Setting the lattice parameter a of ZnHgTeSe (P3m1) by varying the share of Te replaced by S

We ask at which share of Te replaced by S the lattice parameter a of ZnHgTeSe (P3m1) reaches 4.094 Å, within 0.010 Å. We answer this with PBE calculations in the unnamed code. Calculations are available only at 0, 33.3, 66.7 and 100 %.

We begin with 0 %, which gives 4.390 Å. At the edge of the available range, the first setting gives a value above the target. The search is thus restricted to one side. Setting 66.7 % is tried next and yields 4.194 Å. The change moved toward the target but fell short. The next run goes further, to 100 %. This yields 4.098 Å. It matches 4.094 Å within the tolerance. The search ends after three runs.